Setting the share of Cs replaced by Rb so that CsCl (CsCl type) has the required density

Problem: at which share of Cs replaced by Rb does the density of CsCl (CsCl type) reach 3.905 g/cm³, to within 0.040 g/cm³? This is answered by calculations with PBEsol in VASP 6.6.1. Restrict the search to 0, 33.3, 66.7 and 100 %, since these are the only settings at which runs can be carried out.

Starting at 100 %, the calculation gives 3.417 g/cm³.

Since the first run was already at an end of the range and came out too low, all remaining settings lie on one side. 33.3 % is next and gives 3.904 g/cm³.

Result: 33.3 % gives 3.904 g/cm³, which meets the target. Two runs were needed in all.